The search covers 13 crystals of space group F-43m and seeks a density of states near the Fermi level of 0.11 states/eV per atom, within 0.02 states/eV per atom. The density of states near the Fermi level of each candidate is calculated separately with PBE in CP2K. The structures were taken from an earlier relaxation with PBEsol.

The candidates and their known mean atomic mass are listed in the table below.

```json
[
  {"candidate": "BaZrNbSnO6", "mean atomic mass (u)": 53.6},
  {"candidate": "MgAgHgSn", "mean atomic mass (u)": 112.9},
  {"candidate": "AlCu2Ag", "mean atomic mass (u)": 65.5},
  {"candidate": "GaCu2Ag", "mean atomic mass (u)": 76.2},
  {"candidate": "NiCuPdSn", "mean atomic mass (u)": 86.8},
  {"candidate": "ScZrPt4", "mean atomic mass (u)": 152.8},
  {"candidate": "MnNiAgGe", "mean atomic mass (u)": 73.5},
  {"candidate": "KLaSnBiO6", "mean atomic mass (u)": 60.2},
  {"candidate": "InCu2Ag", "mean atomic mass (u)": 87.4},
  {"candidate": "LuYMgAl", "mean atomic mass (u)": 78.8},
  {"candidate": "TiNiWMo", "mean atomic mass (u)": 96.6},
  {"candidate": "InNiCuSn", "mean atomic mass (u)": 88.9},
  {"candidate": "MgInAgSn", "mean atomic mass (u)": 91.4}
]
```

Earlier results for crystals of space group F-43m show that those with a higher mean atomic mass mostly have a higher density of states near the Fermi level. This guides the choice of candidates. The search starts with MgAgHgSn, whose density of states near the Fermi level comes out as 0.48 states/eV per atom. This result is too high, so the next candidate has a lower mean atomic mass: LuYMgAl, with 78.8 u. It gives 0.56 states/eV per atom. The calculation for LuYMgAl did not bring the result closer to the target, which shows that factors other than the mean atomic mass play a part. The search goes on. Because the result is too high, KLaSnBiO6 is calculated next. Its mean atomic mass of 60.2 u is lower, and it yields 0.11 states/eV per atom. With this result the search for a crystal matching 0.11 states/eV per atom is complete.